Which of 10 crystals of space group P4_2/mnm has a band gap of 4.16 eV, to within 0.30 eV? The band gap is obtained candidate by candidate from SCAN calculations in VASP.

The following table gives the known mean atomic mass of every candidate.

```
candidate  mean atomic mass (u)
TiSe2                        69
BeO                          13
MgSe                         52
MgTe                         76
Ga3Ir                       100
MgS                          28
HfO2                         70
SiO2                         20
GeO2                         35
Ga3Co                        67
```

Earlier results for crystals of space group P4_2/mnm show that those with a higher mean atomic mass mostly have a smaller band gap. This trend guides the choice of candidates.

Calculated first, GeO2 has a band gap of 2.16 eV.

A result below the target calls for a crystal with a lower mean atomic mass. The next candidate, SiO2 (20 u), gives 6.48 eV.

By a linear estimate, the target corresponds to a mean atomic mass of about 28 u. MgS, whose mean atomic mass of 28 u is nearest among the remaining candidates, yields 4.09 eV.

The result matches the target of 4.16 eV within the tolerance, so this is the crystal that was looked for.